Screening crystals that contain germanium for a chosen value of density

The question is which of 11 crystals that contain germanium has a density of 5.086 g/cm³ to within 0.300 g/cm³. The density is obtained candidate by candidate from WC calculations in SIESTA. What we know beforehand is the mean atomic mass of every candidate, listed here:

| candidate | structure | mean atomic mass (u) |
|---|---|---|
| Ni4HgGe | P-6m2 | 84.67 |
| HfTi3Si3Ge | Pm | 59.87 |
| Ni2Pd2SiGe | P4mm | 71.82 |
| GeBiSbTe4 | I-4m2 | 130.54 |
| ZrCo6Ge6 | P6/mmm | 67.74 |
| HfTi3Si2Ge2 | Pmm2 | 65.44 |
| Ti3GeO8 | Immm | 28.69 |
| NiRuGe2 | P4/mmm | 76.26 |
| AuPd2Ge | Heusler | 120.61 |
| Si4Ge2SnC3 | R3m | 41.23 |
| TaNb3Zn2Ge4Sb2 | I4mm | 93.71 |

Earlier results for crystals that contain germanium show that those with a higher mean atomic mass mostly have a higher density, and we use this to guide the choice of the next candidate. The search starts with AuPd2Ge, for which the result is 12.803 g/cm³. That is too high, so the next candidate should have a lower mean atomic mass: Si4Ge2SnC3, with 41.23 u, which gives 4.407 g/cm³. Taking the last two results as points on a straight line places the target at a mean atomic mass near 47.65 u. With 59.87 u, HfTi3Si3Ge is the nearest remaining candidate. It gives 6.409 g/cm³. After three runs, the search stops without finding the crystal it was meant to find. The rule behind the search and the values obtained so far place the wanted mean atomic mass between 41.23 u and 59.87 u, but no remaining candidate has a mean atomic mass in that range. Of the crystals computed, Si4Ge2SnC3 came closest, with 4.407 g/cm³.